I want to know at which thickness of a film with (10-10) faces the electron affinity of CdTe (wurtzite) reaches 3.7 eV, within 0.1 eV. I answer this with PBE calculations in GPAW 26.7.0. The available runs cover 4, 8.1, 12.1 and 16.2 Å and nothing in between.

Starting at 16.2 Å, I obtain 4.2 eV. My first run used a setting at one end of the available range, and the value came out too high. That left only the settings on one side. I ran 12.1 Å next, and it gave 4.1 eV. I go further in the same direction, to 8.1 Å, and obtain 4.0 eV. Since the last step fell short, I continue to 4 Å and get 3.7 eV. This lies close enough to the target of 3.7 eV, and I stopped after four runs.